Calculations with PBEsol in GPAW 26.7.0 were used to establish at which pressure the density of RuPbP2 (R3m) comes to 7.32 g/cm³, with a tolerance of 0.03 g/cm³. The runs are restricted to the settings 0, 2, 4, 6 and 8 GPa.

Starting at 0 GPa gave 6.99 g/cm³.

As the result is too low and pressure raises the density, the search was moved accordingly. With 4 GPa, 7.32 g/cm³ was obtained. The required value of 7.32 g/cm³ is reproduced within the tolerance. No further settings were tried.